The question here is what biaxial strain in the (001) plane brings the volume per atom of NaLiMn2S4 (Pmm2) to 17.702 Å³, within 0.010 Å³. Runs with SevenNet-l3i5 in SevenNet are used to find it. Within this data set, results can only be looked up at -0.5, 0, +0.5 and +1 %.

At +0.5 %, the first calculation gives 17.888 Å³.

Because stretching a crystal usually gives it more volume, a value that is too high tells us which side to search next. The next setting is −0.5 %, with a result of 17.705 Å³. Since this falls within the tolerance, the search is complete.